Calculations with PBEsol in VASP 6.6.1 are used to find the biaxial strain in the (0001) plane at which the birefringence of Si5GeN8 (R-3m) equals -0.002 within 0.003. The available settings are -1.5, -0.75, 0, +0.75 and +1.5 %. No other setting can be run.

At 0 %, the first calculation gives 0.025. Too high, but the direction is not yet clear from a single run. A second run at -1.5 % gives 0.052. Drawing a straight line through the last two results puts the target near +1.50 %. The run at +1.5 %, the nearest setting, gives -0.002. Since the result is within the tolerance, the search ends.